Objective: find the share of Al replaced by Sc at which the density of AlN (wurtzite) reaches 3.25 g/cm³, within 0.02 g/cm³. Method: PET-OMAD-S calculations in UPET. Calculations can be carried out for 0, 25, 50, 75 and 100 % only, and at no other setting.

Run 1 at 25 %: 3.33 g/cm³.

Since the result exceeds the target and a single point gives no direction, a probe at 0 % follows. It returns 3.25 g/cm³. The result meets the target of 3.25 g/cm³ within tolerance. The search ends after two runs.